Dependence of the mean nearest-neighbour distance of SiO2 (P3_121) on biaxial strain in the (0001) plane

Using Vashishta in LAMMPS, we search for the biaxial strain in the (0001) plane at which SiO2 (P3_121) has a mean nearest-neighbour distance of 1.5884 Å, to within 0.0006 Å. Calculations are available only at -3, -2, -1 and 0 %.

We begin at 0 %, which gives 1.5955 Å.

It is known that stretching a crystal usually moves its atoms apart. As the result was too high, the search moved to -1 % and obtained 1.5925 Å.

The linear estimate from the last two runs places the target near -2.4 %. We run at -2 %, the closest available setting, and obtain 1.5883 Å.

With this, the search for 1.5884 Å is complete after three runs.